Task: find the strain along [1-100] under uniaxial stress at which the density of W2Se3S (P3m1) reaches 9.207 g/cm³, within 0.006 g/cm³. Calculations with PBE+D3(BJ) in GPAW. Runs are available only at -1.5, -1, -0.5 and 0 %.

Initial setting 0 %, result 9.196 g/cm³. Value so far is too low. Since stretching a crystal usually lowers its density, the next setting is −0.5 %, which gives 9.226 g/cm³. Between −0.5 % and 0 %, which are neighbours among the available settings, the result passes 9.207 g/cm³, but neither run is within tolerance. Best available: 0 %, 9.196 g/cm³. Estimated crossing by linear interpolation: about −0.18 %.